Using r2SCAN in VASP 6.6.1, I search for the pressure at which the band gap of Hf2TiMoO8 (Pmm2) equals 0.978 eV, within 0.008 eV. The settings at which I am able to carry out runs are 0, 4, 8 and 16 GPa.

A run at 8 GPa comes first, and it yields 0.938 eV.
This falls short of the target. To learn which way the value moves, I need a second run, and at 0 GPa I get 1.025 eV.
A linear estimate based on the last two runs gives about 4.3 GPa. Since 4 GPa is the nearest setting available, I run it and find 0.980 eV.
With this I have reached 0.978 eV within the tolerance, after three runs in all.